# Searching crystals that contain indium for a given longitudinal speed of sound

Calculations with PBEsol+D3 in SIESTA, done one candidate at a time, were used to find which of 8 crystals that contain indium has a longitudinal speed of sound of 3.624 km/s, within 0.070 km/s. Known volumes per atom from earlier calculations, per candidate:

| candidate | structure | volume per atom (Å³) |
|---|---|---|
| ZnIn2SnO6 | R3 | 12.107 |
| InP | zinc blende | 25.434 |
| InAs | zinc blende | 28.041 |
| MgGaInSe4 | R3m | 25.210 |
| In3AsP2 | Imm2 | 26.299 |
| InSb | zinc blende | 34.492 |
| Ga3InAs4 | P-43m | 23.957 |
| LiInO2 | R-3m | 10.809 |

Previous results for crystals that contain indium say that a larger volume per atom mostly means a lower longitudinal speed of sound, at least within this group. The search relies on that.

1. First candidate: InAs, with a longitudinal speed of sound of 4.069 km/s.
2. Above target, so the next candidate has a larger volume per atom: InSb at 34.492 Å³. It gives 3.575 km/s.

This crystal meets the target within the tolerance. Total: two runs.